At which thickness of a film with (100) faces does the surface energy of W2MoSi6 (C2/m) reach 2.695 J/m², within 0.005 J/m²? This is answered by calculations with PBEsol in GPAW. For this question, the available settings are 3.9, 7.8, 11.7 and 15.7 Å only.

We begin at 15.7 Å, which yields 2.752 J/m². An extreme setting was used first, and the value it produced is above the target. Because no setting lies further out, the search proceeds inward to 11.7 Å, which gives 2.748 J/m². Since the last step did not go far enough, the search proceeds to 7.8 Å, where the result is 2.695 J/m². The result lies within the tolerance of the target value, and the search stops after three runs.